Task: find the biaxial strain in the (0001) plane at which the band gap of SiC (P6_3mc) reaches 2.12 eV, within 0.02 eV. Calculations with r2SCAN in Quantum ESPRESSO. Relaxation was done separately, with PBEsol. Runs are available only at -4.5, -3, -1.5 and 0 %.

The first calculation, at 0 %, gives 2.60 eV. Result of the first run is above the target. That run already sat at the limit of the range, so the search can only move one way. −3 % gives 2.32 eV. From a linear fit to the last two runs, target near −5.1 %. Closest setting −4.5 % gives 2.13 eV. The result is close enough to 2.12 eV. Search ends.